Locating the biaxial strain in the (001) plane at which BiSCl (Pnma) attains a given in-plane stress

We seek the biaxial strain in the (001) plane at which the in-plane stress of BiSCl (Pnma) equals 0.171 GPa to within 0.040 GPa. The calculations use r2SCAN+D3(BJ) as implemented in VASP. Runs are limited to -1, -0.5, +0.5 and +1 %, and no intermediate settings are available.

The first run, at -0.5 %, gives -0.191 GPa. Physically, more stretching needs more tensile stress. As the value so far is too low, the next run was made with +0.5 %, which yields 0.188 GPa. This lies within the tolerance, and the search is complete after two runs in total.